**Tuning the mean nearest-neighbour distance of BaCl2 (Pnma) through the thickness of a film with (001) faces**

We look for the thickness of a film with (001) faces that gives BaCl2 (Pnma) a mean nearest-neighbour distance of 3.024 Å, within 0.002 Å, using PBEsol calculations in GPAW 26.7.0. The available runs cover 4.7, 9.4, 14 and 18.7 Å and nothing in between.

A first run at 14 Å returns 3.043 Å. The value is above the target. One point gives no direction, so we try 18.7 Å next and get 3.054 Å. Since the result moved away from the target, the next run is at 4.7 Å, on the opposite side. It returns 3.011 Å. The target lies between the results at 4.7 Å and 14 Å, so the next run goes to 9.4 Å, between the two. It gives 3.025 Å. The value meets the target of 3.024 Å within the tolerance. The search is complete after four runs.